Searching among crystals that contain zinc for a prescribed band gap

The question here is which of 16 crystals that contain zinc has a band gap of 0.769 eV, within 0.080 eV. The band gap is calculated with PBE+D3(BJ) in SIESTA 5.4.2, for one candidate at a time. All structures had first been relaxed with PBE, and the present calculations were carried out on these relaxed structures. The candidates are listed below together with their mean atomic mass, which is known already.

| candidate | structure | mean atomic mass (u) |
|---|---|---|
| MgZnO2 | Pmn2_1 | 30.4 |
| MgZn6Se7 | R3m | 69.2 |
| ZnS | P6_3mc | 48.7 |
| Zn2GeSnN4 | Pc | 47.3 |
| Mg2ZnTe2S | P3m1 | 66.9 |
| ZnSiN2 | Pna2_1 | 30.4 |
| MgZn2Cd3S6 | P3m1 | 57.1 |
| ZnCd2Te3 | I-4m2 | 112.2 |
| MgZn3O4 | Amm2 | 35.6 |
| Zn5SeS4 | R3m | 53.4 |
| Mg2Zn2TeS3 | Pmm2 | 50.4 |
| MgZnSe2 | P6_3mc | 61.9 |
| MgZn3Si2Sn2N8 | C2 | 39.1 |
| Zn2Cd5HgSe8 | P3m1 | 95.3 |
| Zn2Cd2TeS3 | Pmm2 | 72.4 |
| Zn3As2 | Ia-3 | 69.2 |

Earlier results for crystals that contain zinc show that those with a higher mean atomic mass mostly have a smaller band gap. This guides the choice among the candidates.

We begin with MgZn3Si2Sn2N8, for which the calculation gives 1.552 eV.

This is too high, so a crystal with a higher mean atomic mass comes next: MgZnSe2, whose mean atomic mass is 61.9 u. It gives 1.744 eV.

That MgZnSe2 moves the result away from the target runs against the rule of thumb and indicates that more than the mean atomic mass is involved. The search continues from here. Being too high, this points towards a higher mean atomic mass. The candidate Zn2Cd5HgSe8, with a mean atomic mass of 95.3 u, gives 0.311 eV.

To raise the result, a crystal with a lower mean atomic mass is chosen, namely Zn2Cd2TeS3 at 72.4 u, and it yields 0.520 eV.

As the last result is too low, we move to Mg2ZnTe2S, whose mean atomic mass is lower at 66.9 u, and obtain 0.696 eV.

This meets the target 0.769 eV within the tolerance, and the search among the crystals concludes after five runs.